Which strain along [010] under uniaxial stress gives Si3Sn2C5 (Cm) the mean nearest-neighbour distance we want

Goal: find the strain along [010] under uniaxial stress at which the mean nearest-neighbour distance of Si3Sn2C5 (Cm) is 1.9445 Å, give or take 0.0005 Å. The calculations are done with PBE in VASP. The available settings are -2.4, -1.2, 0, +1.2 and +2.4 %, and no others can be run.

Our first run is at 0 %, with a result of 1.9506 Å. So far the result is too high. The physics helps here: stretching a crystal usually moves its atoms apart. Following that, we go to -2.4 %, which gives 1.9448 Å. This falls inside the tolerance, so the search is finished.